Determination of the biaxial strain in the (001) plane at which Ni2Pd2Si3Ge (Pm) attains a target density

The aim was to find the biaxial strain in the (001) plane for which the density of Ni2Pd2Si3Ge (Pm) equals 7.525 g/cm³ to within 0.007 g/cm³. To this end, PBEsol calculations were run with VASP. For this search, computations are limited to the settings -1, -0.5, 0, +0.5 and +1 %.

The starting point was 0 %, for which 7.456 g/cm³ was found. So far the result is too low. It is known that stretching a crystal usually lowers its density. Accordingly, −0.5 % is chosen as the next setting, and 7.490 g/cm³ is obtained. According to a straight line through the last two runs, the target lies at about −1.01 %. The closest setting available, −1 %, gave 7.524 g/cm³. The target of 7.525 g/cm³ is thus met within the tolerance, and the search is ended after three runs.